The longitudinal speed of sound of crystals of space group P3m1: locating a crystal with a wanted value

Here it is shown how one of 11 crystals of space group P3m1 can be found with a longitudinal speed of sound within 0.10 km/s of 5.57 km/s. Each calculation is made with PBE in the unnamed plane-wave code and covers a single candidate.

From earlier calculations, the volume per atom is already available for every candidate. These values are shown below.

| candidate | volume per atom (Å³) |
|---|---|
| LaY | 34.740 |
| Ca2CdHgS4 | 28.862 |
| Zn3Te2Se | 27.498 |
| CdHg2Se3 | 30.364 |
| Hg6TeSe5 | 31.712 |
| KTlSnF6 | 17.620 |
| AlInAsP | 24.861 |
| Si5Sn | 22.757 |
| ZrSnC2 | 16.516 |
| Al2InSbP2 | 25.571 |
| In2CO | 17.057 |

The choice of candidates can be guided by earlier results for crystals of space group P3m1. In those, the longitudinal speed of sound was mostly lower when the volume per atom was larger.

The calculation is first made for LaY, giving 3.30 km/s. The value is too low. The next candidate is therefore Si5Sn, whose volume per atom of 22.757 Å³ is smaller, and 6.62 km/s is found for it. If a straight line is drawn through the last two results, the target is expected at a volume per atom of about 26.547 Å³. The closest candidate left is Zn3Te2Se (27.498 Å³), for which 3.82 km/s is obtained. The next candidate is chosen with a straight line through the last two results, which meets the target at a volume per atom of about 24.535 Å³. This is closest to AlInAsP (24.861 Å³), which gives 5.09 km/s. Here a search is seen to end without a result. The guiding rule and the values obtained so far suggest that the wanted volume per atom lies between 22.757 Å³ and 24.861 Å³. However, no remaining candidate has a volume per atom in this window, so no further run is made. The closest value, 5.09 km/s, belongs to AlInAsP.